I searched for the thickness of a film with (111) faces that gave Na2S (antifluorite) a minimum direct gap of 3.02 eV within 0.01 eV, calculating each setting with r2SCAN in VASP. I was limited to runs at 3.8, 7.5, 11.3 and 15.1 Å, so no intermediate settings were tried.

At 3.8 Å, the first result was 2.88 eV.

The result from the first run, made at an end setting, was too low. Because no setting existed past that end, the search could only continue in one direction, and 11.3 Å gave 3.00 eV.

The last step had gone the right way but not far enough, so the next run was at 15.1 Å, further on. It gave 3.02 eV.

The result was within the tolerance, which ended the search after three runs.